At what biaxial strain in the (001) plane does GaCuSe2 (I-42d) reach a band gap of 0.561 eV, within 0.009 eV? I addressed this with a series of PBEsol+U calculations in VASP 6.6.1. I took the crystal structures from earlier relaxations performed with PBE. Calculations can be carried out only at the following settings: -1.5, 0, +1.5 and +3 %.

My first run used +3 % and gave a value of 0.385 eV.

My first run, at an end of the range of settings, fell short of the target. With every remaining setting on one side of it, I continued with 0 % and obtained 0.514 eV.

A linear estimate from the last two runs places the target near −1.1 %. I therefore ran at −1.5 %, the closest setting available, and obtained 0.561 eV.

With this value inside the tolerance, I stopped the search after three runs in total.